The aim was to find the strain along [100] under uniaxial stress that brings the density of PtRu11 (Pmm2) to 13.05 g/cm³, within 0.01 g/cm³. The calculations used PET-OMat-S in UPET 0.3.1. The calculations are limited to -0.75, 0, +0.75 and +1.5 %.

The initial run at 0 % resulted in 13.01 g/cm³.

So far the result is too low. It is known that stretching a crystal usually lowers its density. The search therefore moves to -0.75 %. There the value is 13.06 g/cm³.

This lies within the tolerance of the target value. No further runs are needed.

From interpolation between the runs, exactly 13.05 g/cm³ corresponds to about -0.600 %.